Calculations with PBEsol in SIESTA are used to find out which biaxial strain in the (100) plane brings the minimum direct gap of Sr2ZrSnO6 (I4/m) to 3.963 eV, to within 0.010 eV. Only a fixed set of settings is available for the runs, namely -2.4, -1.6, -0.8 and 0 %.

The first run, at 0 %, gives 3.793 eV. Since the first result was too low and it came from the setting at the very end of the range, the search had to move in the only direction left. This led to -1.6 %, which gave 3.965 eV. This is within the tolerance of the target, so the search ends here.